## Which of the crystals that contain oxygen has the wanted minimum direct gap

The question was which of 9 crystals that contain oxygen reaches a minimum direct gap of 4.501 eV within 0.100 eV, and we answered it by calculating one candidate at a time with WC in GPAW. The geometries used here come from earlier relaxations with PBE. We already had the mean atomic mass of each candidate, listed here.

| candidate | mean atomic mass (u) |
|---|---|
| K2TaNbO6 (P4mm) | 44.80 |
| YAlSi2O7 (C2/m) | 25.82 |
| Ba2HfTiO6 (P4/mmm) | 59.70 |
| BaNa2MgPNO8 (P3) | 27.18 |
| CsLiNb2O6 (R3) | 42.17 |
| LuGaO3 (C2/m) | 58.54 |
| SiPbO4 (P2_1) | 49.88 |
| GeSn3O8 (Cmmm) | 46.40 |
| MgTiO3 (R-3) | 24.03 |

Since crystals that contain oxygen with a higher mean atomic mass have mostly shown a smaller minimum direct gap in earlier results, the candidates are chosen with this in mind.

Starting with K2TaNbO6, we obtain 2.353 eV. Since the result is too low, we chose YAlSi2O7, whose mean atomic mass is lower at 25.82 u, and obtained 4.758 eV. The last two results, taken on a straight line, call for a mean atomic mass near 27.85 u, and the best match remaining, BaNa2MgPNO8 with 27.18 u, gives 4.553 eV. This lies within the tolerance around the target of 4.501 eV, so this crystal is the one sought, found after three runs.